Target for this search: a shear modulus of 86.1 GPa, within 2.0 GPa, among 10 crystals that contain titanium. The candidates are calculated one by one with PET-OMat-S in UPET.

The volume per atom of each candidate is known from earlier calculations and is listed below.

```
candidate            volume per atom (Å³)
Zr2Ti2VN5 (Imm2)                    10.59
TiIrGe2 (Pmn2_1)                    16.44
TiAl5Co (P4/mmm)                    15.38
TiNbAl3NiRu4 (Amm2)                 14.12
ZrTi3Re8 (P3m1)                     16.70
TiCo (CsCl type)                    13.26
Ti4Al4NiCu3 (Pm)                    14.55
RbTiPBr2 (P-6m2)                    30.39
TiTa2NbCo8 (P3m1)                   12.53
TiNbAl10 (P312)                     16.27
```

In earlier work on crystals that contain titanium, crystals with a larger volume per atom have mostly shown a lower shear modulus. The next candidate is chosen with this in mind.

For TiNbAl10, the first candidate, the calculation gave 61.8 GPa. The value lies below the target. The next calculation was for TiTa2NbCo8, which has a smaller volume per atom (12.53 Å³), and the result was 94.0 GPa. Drawing a straight line through the previous two results pointed to a volume per atom of about 13.45 Å³. Among those left, TiCo (13.26 Å³) was closest. Its result was 62.0 GPa. After three runs, no crystal meeting the condition has been found. The results and the search rule together place the volume per atom of the wanted crystal between 12.53 Å³ and 13.26 Å³, a range that no remaining candidate occupies. Nearest to the target of 86.1 GPa was TiTa2NbCo8, with 94.0 GPa.